**The shear modulus of crystals of space group Cm that contain nitrogen and the search for a given value**

I searched 11 crystals of space group Cm that contain nitrogen for a shear modulus of 68 GPa, allowing 3 GPa. The calculations were made with SevenNet-l3i5 in SevenNet 0.13.0, one candidate after another. As a starting point, here are the formation energies of the candidates from earlier calculations.

| candidate | formation energy (eV/atom) |
|---|---|
| B6PN5 | -0.8392 |
| Ga5Sb2PN2 | 0.0117 |
| YScGaN3 | -1.1722 |
| ZrTa2CN2 | -0.8971 |
| AlGa5SbN5 | -0.2429 |
| TiTa2CN2 | -0.8972 |
| Sc2AlGaIn2N6 | -0.8242 |
| Al3In5P4N4 | -0.2159 |
| In8SbN7 | 0.1831 |
| YAlGa4N6 | -0.7864 |
| Hf2SiGe3N8 | -0.5658 |

Among crystals of space group Cm that contain nitrogen, a higher formation energy has mostly gone together with a lower shear modulus in earlier results, and this guided the search. The first calculation, for Al3In5P4N4, gave 30 GPa. This value is too low. A lower formation energy was called for, so I chose Hf2SiGe3N8, at -0.5658 eV/atom, which gave 70 GPa. That result identifies the crystal I was looking for, and no further candidates were examined.